Tuning the volume per atom of ScAgO2 (P6_3/mmc) by biaxial strain in the (0001) plane

Problem: find the biaxial strain in the (0001) plane for which the volume per atom of ScAgO2 (P6_3/mmc) equals 13.658 Å³ within a tolerance of 0.020 Å³. Calculations use r2SCAN in VASP 6.6.1. Consider only -1, -0.5, 0, +0.5 and +1 %, since runs at any other setting are not possible here.

The run at 0 % returns 13.855 Å³. The current result is too high. It is known that stretching a crystal usually gives it more volume. The search therefore moves to -0.5 %, which gives 13.750 Å³. A straight line through the last two runs reaches the target at about -0.94 %. The nearest available setting is -1 %, which gives 13.645 Å³. This meets the target of 13.658 Å³ within the tolerance. The search ends after three runs.